### Finding the biaxial strain in the (001) plane that gives MgZn3O4 (Cm) the wanted effective hole mass

To find the biaxial strain in the (001) plane that gives MgZn3O4 (Cm) an effective hole mass of 0.546 mₑ (within 0.007 mₑ), I ran Quantum ESPRESSO with PBEsol at several settings. The structures were relaxed first, with PBE. These calculations used them as they were. Keep in mind that the settings are limited to 0, +1.5, +3 and +4.5 %.

First I tried 0 %. The result was 0.634 mₑ. My first run was at an end of the range. The value came out too high. That leaves settings on one side only, so I moved to +1.5 %. It gives 0.596 mₑ. A linear estimate from the last two runs puts the target near +3.5 %. I used +3 %, the closest setting available. The result was 0.562 mₑ. The last step moved toward the target without reaching it. A run further along, at +4.5 %, gave 0.528 mₑ. I could not reach 0.546 mₑ. The neighbouring settings +3 % and +4.5 % bracket it, but both results are outside the tolerance. +3 % is closest, with 0.562 mₑ. A straight line between them crosses the target near +3.7 %.